## Picking one of the crystals with the zinc-blende structure by its mean nearest-neighbour distance

Here we ask which of 14 crystals with the zinc-blende structure comes within 0.0300 Å of a mean nearest-neighbour distance of 2.8900 Å. Calculations with PBE in CP2K 2026.2 are run for one candidate after another. Here is the mean atomic mass of each candidate, known before the search begins.

| candidate | mean atomic mass (u) |
|---|---|
| HfC | 95.3 |
| ZrN | 52.6 |
| BAs | 42.9 |
| PtSi | 111.6 |
| InI | 120.9 |
| CdSe | 95.7 |
| GaAs | 72.3 |
| PtGe | 133.9 |
| HgTe | 164.1 |
| CuBr | 71.7 |
| SiPb | 117.6 |
| TaGe | 126.8 |
| GeSe | 75.8 |
| AlN | 20.5 |

Earlier results for crystals with the zinc-blende structure show that those with a higher mean atomic mass mostly have a larger mean nearest-neighbour distance as well. We use this to guide the choice among the candidates. Our first calculation is for GeSe, with a result of 2.7518 Å. The result is below the target. We therefore move to a higher mean atomic mass and try HfC (95.3 u), which gives 2.1768 Å. HfC did not behave as the rule of thumb suggested: its result moved away from the target. So the mean atomic mass is not the whole story, and we keep searching. We are too low, which points to a crystal with a higher mean atomic mass. With 164.1 u, HgTe fits, and it gives 2.8971 Å. That makes this crystal the one we wanted, and the search is done.